At which strain along [110] under uniaxial stress does the minimum direct gap of HfO2 (P4_2/mnm) reach 3.823 eV, give or take 0.007 eV? Calculations with PBEsol in PySCF can answer that. Runs are possible at 0, +1, +2 and +3 %, and at no other settings.

The search opens at 0 %, with a result of 3.870 eV. The opening run sat at one end of the range of settings, and its value was too high. With only one direction left to explore, we move to +1 %, which produces 3.824 eV. With this result inside the tolerance, the search is complete after two runs.